We want to find, among 12 crystals of three elements, one with an effective electron mass of 0.576 mₑ (within 0.020 mₑ). Each candidate is calculated in turn using PBEsol in Quantum ESPRESSO 7.5. The atomic positions and cell shapes were taken from a prior PBE relaxation.

Earlier calculations give the band gap for every candidate, listed below.

| candidate | structure | band gap (eV) |
|---|---|---|
| K2CuAs | Cmcm | 0.957 |
| Si2CO6 | C2 | 6.006 |
| GeSnO4 | Cmmm | 0.581 |
| AlNO4 | P3_121 | 5.252 |
| CsReO4 | I4_1/amd | 4.202 |
| SrTiO3 | P4mm | 1.833 |
| SrGeO3 | R32 | 1.296 |
| Y2ZrO5 | Cmcm | 4.261 |
| ZrSi5N8 | R-3m | 1.483 |
| VCoSi | half-Heusler | 0.545 |
| Al2CdS4 | I-4 | 2.572 |
| Zn4HgS5 | R3m | 0.708 |

Earlier results for crystals of three elements suggest that a larger band gap usually goes with a larger effective electron mass, and we use that to guide the choice.

The first candidate is Y2ZrO5, with an effective electron mass of 0.531 mₑ.

Since the result is too low, I moved to a crystal with a larger band gap, namely AlNO4 (5.252 eV), which gives 0.562 mₑ.

This crystal matches the target within tolerance, which ends the search.